Goal: among 9 films that contain phosphorus, find one whose electron affinity is 4.434 eV within 0.050 eV. Calculations use optB86b-vdW in VASP, one crystal at a time. The relaxed structures come from r2SCAN.

For each candidate, the band gap is known from earlier calculations:

```
candidate         crystal structure    film  band gap (eV)
AlInP2(100)                   P-4m2  10.0 Å           0.97
InBP2(11-20)                    R3m   5.4 Å           0.16
AlGaPN(11-20)                  P3m1   3.5 Å           2.46
HgP4(010)                    P2_1/c  15.6 Å           0.51
InB3Sb2P2(11-20)                R3m   9.3 Å           0.38
In3SbAsP(010)                    Cm   4.4 Å           1.43
Na3PN2O6(010)                  Imm2  15.7 Å           2.36
Al2BAsP2(100)                 I-4m2   3.6 Å           1.67
BaZn2P2(100)                 I4/mmm   7.9 Å           0.37
```

In films that contain phosphorus, a smaller electron affinity mostly goes with a larger band gap, according to earlier results. This guides the search.

First candidate: InB3Sb2P2(11-20), with 4.514 eV.

Since the result is too high, the next candidate has a larger band gap: HgP4(010), at 0.51 eV, giving 4.585 eV.

This breaks the rule of thumb: HgP4(010) lands further from the target. The band gap is only a rough guide. The search goes on. Since the result is too high, the next candidate has a larger band gap: AlInP2(100), at 0.97 eV, giving 4.464 eV.

This crystal fits, and the search is done after three runs.